Among 9 crystals that contain silver, we searched for one with a density of states near the Fermi level of 0.406 states/eV per atom to within 0.010 states/eV per atom. Each candidate was calculated in turn with r2SCAN+SOC as implemented in the unnamed plane-wave code. Structural relaxation was carried out earlier with a separate method, PBE.

For all candidates, the mean atomic mass is known in advance, as listed below.

```
candidate   structure  mean atomic mass (u)
LaAl3Ag          I4mm                    66
KYAg8            C2/m                    99
AlAg             R-3m                    67
SrAg2Hg          Cmcm                   126
AgAu2Sb2       I4/mmm                   149
RbYAg8           C2/m                   104
Ag2F        CdI2 type                    78
Li4CuAgBi2        R3m                    77
GaAg6Sb         P-6m2                   105
```

In earlier results for crystals that contain silver, crystals whose mean atomic mass is higher mostly have a higher density of states near the Fermi level. We rely on this trend when selecting candidates.

1. For the first candidate, Ag2F, the density of states near the Fermi level came out as 0.116 states/eV per atom.
2. With the result below the target, we turned to AgAu2Sb2, whose mean atomic mass of 149 u is higher. It yielded 0.457 states/eV per atom.
3. The last result exceeded the target. We therefore moved to a lower mean atomic mass and calculated SrAg2Hg (126 u), obtaining 0.401 states/eV per atom.

It is therefore the crystal that was looked for. The search required three runs.